## Biaxial strain in the (11-20) plane and the volume per atom of MgAl2C2 (P-3m1)

This entry tracks a search over biaxial strain in the (11-20) plane for MgAl2C2 (P-3m1). The target is a volume per atom of 10.70 Å³ within 0.02 Å³, and each run uses LDA in GPAW. We can run at -2.4, -1.6, -0.8 and 0 %, with nothing in between.

Starting point 0 % yields 11.11 Å³. Current result is too high, and stretching a crystal usually gives it more volume. That points to -1.6 %, which comes out at 10.83 Å³. Drawing a straight line through the two latest results puts the target at about -2.34 %, so -2.4 % is used as the nearest available setting. Result: 10.70 Å³. That is within tolerance, so the search stops here.